Finding a crystal with a target longitudinal speed of sound among crystals of space group P31m

We search 9 crystals of space group P31m for a longitudinal speed of sound of 4.37 km/s, within 0.08 km/s, and calculate the longitudinal speed of sound for one candidate at a time with SevenNet-0 in SevenNet 0.13.0. For every candidate, the mean atomic mass is already known. The table shows these values.

```
candidate	mean atomic mass (u)
Al3GaIn2P5N	45.77
GaIn5As2N4	70.81
LuY2Bi3O9	74.91
In6SbAs2P3	87.79
Lu2YBi3O9	80.65
Hf2TiSi3C6	46.76
Mg3ZnCd2Se3S3	58.02
MgZn3Cd2O6	45.10
PtPb2	203.16
```

The choice follows a trend from earlier results. In crystals of space group P31m, the longitudinal speed of sound is mostly lower when the mean atomic mass is higher.

We start with Lu2YBi3O9, whose longitudinal speed of sound comes out at 4.10 km/s. This is below the target, so we pick a crystal with a lower mean atomic mass next: GaIn5As2N4, with a mean atomic mass of 70.81 u. It gives 4.25 km/s. A linear estimate from the last two results points to a mean atomic mass of about 62.94 u. Mg3ZnCd2Se3S3 comes closest among those left, with 58.02 u, and gives 4.37 km/s. The search stops here, after three runs, because this crystal meets the target closely enough.